## The ionisation energy across films that contain silicon and the choice of a candidate

In this protocol the ionisation energy of 10 films that contain silicon is calculated one crystal after the other with PBE in CP2K until one of them reaches 8.5 eV within 0.1 eV.

Earlier calculations provide the band gap for every candidate, and these values are collected in the table below.

| candidate | crystal structure | film | band gap (eV) |
|---|---|---|---|
| SiGeC(11-20) | P3m1 | 10.0 Å | 0.191 |
| Si2Ge2SbN3O2(100) | – | 10 Å, Sb at the surface | 1.028 |
| NbSi2BiO8(100) | I-4m2 | 3.4 Å | 1.286 |
| Si3Ge(010) | Cc | 6.7 Å, H-capped | 0.690 |
| BaSiN2(001) | Cmce | 3.8 Å | 1.266 |
| SiO2(100) | P4_12_12 | 5.1 Å | 5.556 |
| Si7Te2S12(110) | – | 14 Å, Te at the surface | 1.652 |
| Mg2Si(110) | – | 11 Å, Mg at the surface | 0.257 |
| SiGe(110) | zinc blende | 21.8 Å, H-capped | 0.798 |
| LaNbSi2O8(100) | I-4m2 | 3.5 Å | 1.127 |

Since earlier results for films that contain silicon show a higher ionisation energy mostly accompanying a larger band gap, this relation serves as a guide in the search.

1. The calculation for SiGe(110), the first candidate, yields 4.4 eV.
2. Since the result lies below the target, we turn to a crystal with a larger band gap, namely Si7Te2S12(110) at 1.652 eV. It gives 5.7 eV.
3. Because the last result is too low, we move to SiO2(100), whose band gap of 5.556 eV is larger. The calculation yields 8.5 eV.

Since the value falls inside the tolerance, the search ends here with this crystal as the one sought.